The target is a volume per atom of 34.84 Å³ for HgTe (zinc blende), within 0.03 Å³, and the setting to find is the biaxial strain in the (110) plane. The runs used r2SCAN+D3(BJ)+SOC in the unnamed plane-wave code. The setup allows runs at 0, +0.5, +1 and +1.5 % and at no other settings.

The first run, at +0.5 %, gives 34.66 Å³. The value so far is too low. Since stretching a crystal usually gives it more volume, the next run was +1.5 %, which gave 35.02 Å³. The linear estimate from the last two runs is about +1.00 %. The closest setting available is +1 %, giving 34.84 Å³. That is close enough to 34.84 Å³, so no further runs are needed.